Objective: a volume per atom of 20.631 Å³ ± 0.300 Å³ among 9 crystals of space group I4/mmm that contain cadmium. Method: PET-OMAD-S in UPET 0.3.1, one candidate per run. Values of mean atomic mass, available for all candidates, are given in the following table.

```
candidate  mean atomic mass (u)
LaCd4                    117.71
Cd2SnSe3                  96.74
Cd                       112.41
Ti2CdPb                  103.84
Ti2CdSi                   59.06
Ca2CdN2                   44.12
ZrCd3                    107.11
ZrCd2                    105.35
Ca2CdH6                   22.07
```

The choice of candidates follows a trend seen earlier for crystals of space group I4/mmm that contain cadmium. Where the mean atomic mass is higher, the volume per atom is mostly larger as well. Starting with Ti2CdPb, the calculated volume per atom is 18.901 Å³. This is too low, so a crystal with a higher mean atomic mass is next: LaCd4, with 117.71 u. It gives 24.898 Å³. By a linear estimate the target corresponds to a mean atomic mass of about 107.84 u. The nearest remaining candidate, ZrCd3 (107.11 u), gives 20.441 Å³. The search ends here with this crystal. Total: three runs.